The aim is to find the strain along [100] under uniaxial stress at which Ga2InAsP2 (Imm2) has a density of 4.554 g/cm³ (within 0.005 g/cm³), using MACE-MPA-0 calculations carried out with MACE. At -2.4, -1.2, 0, +1.2 and +2.4 %, and at no other setting, runs could be performed.

Starting at 0 %, the calculation yields 4.580 g/cm³.

So far the result is too high, and stretching a crystal usually lowers its density. The search therefore moves to +2.4 %, where the value is 4.534 g/cm³.

A linear estimate from the last two points puts the target near +1.4 %, so the next run is at +1.2 %, the closest available setting. It yields 4.557 g/cm³.

With this value inside the tolerance, the search is complete.